Looking for the right band gap among crystals that contain lead

In this exercise, we search 16 crystals that contain lead for one with a band gap of 1.82 eV, to within 0.10 eV. Each candidate is calculated separately with PBE in CP2K. From earlier calculations we already know the formation energy of every candidate. Here they are:

| candidate | formation energy (eV/atom) |
|---|---|
| Si2SnPbAs2P2 (Cm) | 0.081 |
| GeSnPb7C7 (P3m1) | 1.342 |
| CaPbF4 (P4/mmm) | −3.123 |
| CaPb3Se2S2 (R-3m) | −0.906 |
| BaTi2PbO6 (Fm-3m) | −2.678 |
| Ba2Ti3PbO9 (P4/mmm) | −2.822 |
| TiSiPb2O6 (Fm-3m) | −2.070 |
| SiPbB12 (P4/mmm) | 0.295 |
| Ge3SnPb4 (R3m) | 0.207 |
| Sr2ZrPbO6 (I4/m) | −2.481 |
| Ba6Sr6Pb4S3O (Fmm2) | −1.138 |
| RuSnPb2O6 (P4/mmm) | −1.032 |
| PbSb2As2O9 (I4/mmm) | −0.804 |
| Sr2ZrPbO6 (P4mm) | −2.421 |
| CdSn2Pb3Te6 (Amm2) | −0.400 |
| SrZrSnPbO6 (I-4) | −2.296 |

For crystals that contain lead, a higher formation energy mostly goes with a smaller band gap, according to earlier results. This helps us decide which candidate to try.

Starting with PbSb2As2O9, we get a band gap of 0.00 eV.

Since we are below the target, we move to a lower formation energy and try BaTi2PbO6, with a formation energy of −2.678 eV/atom. This gives 1.81 eV.

That is close enough to the target of 1.82 eV, so the search ends with this crystal after two runs.